## A target minimum direct gap among films with (100) faces

Among 8 films with (100) faces, we search for one whose minimum direct gap is 3.556 eV within 0.100 eV. The candidates are calculated one by one with PBEsol, using VASP. We start from results that are already available. Earlier calculations give the following values of mean nearest-neighbour distance for the candidates.

| candidate | crystal structure | film | mean nearest-neighbour distance (Å) |
|---|---|---|---|
| NbAlO4(100) | C2/m | 11.6 Å | 1.8613 |
| HfTiO4(100) | C2 | 4.9 Å | 1.8610 |
| GaIn2P3(100) | I-4m2 | 4.0 Å | 2.3966 |
| CdHg4S5(100) | Imm2 | 4.2 Å | 2.4570 |
| Sc2AlIn2N5(100) | – | 9 Å, Al at the surface | 2.0206 |
| NaBF4(100) | Cmcm | 3.4 Å | 1.5562 |
| Zn4CdSe4S(100) | Imm2 | 6.0 Å | 2.3734 |
| Mg3ZnSnO5(100) | – | 9 Å, Sn at the surface | 2.0198 |

In films with (100) faces, as earlier results show, the minimum direct gap mostly decreases as the mean nearest-neighbour distance becomes larger. This served as our guide in the search.

The first candidate is Sc2AlIn2N5(100), and its minimum direct gap comes out as 0.215 eV.

The last result falls short, so we go to NaBF4(100), where the mean nearest-neighbour distance is smaller (1.5562 Å). The calculation gives 7.622 eV.

The next candidate is chosen with a straight line through the last two results, which meets the target at a mean nearest-neighbour distance of about 1.8111 Å. This is closest to HfTiO4(100) (1.8610 Å), which gives 3.890 eV.

A linear estimate from the last two results gives a mean nearest-neighbour distance of about 1.8883 Å. The closest remaining candidate is NbAlO4(100), at 1.8613 Å. It gives 3.392 eV.

The search is stopped at this point. Taken together, the results and the search rule place the mean nearest-neighbour distance of the wanted crystal between 1.8610 Å and 1.8613 Å, with 3.556 eV as the aim. No untried candidate has a mean nearest-neighbour distance inside that interval. The nearest value we obtained was 3.392 eV, for NbAlO4(100).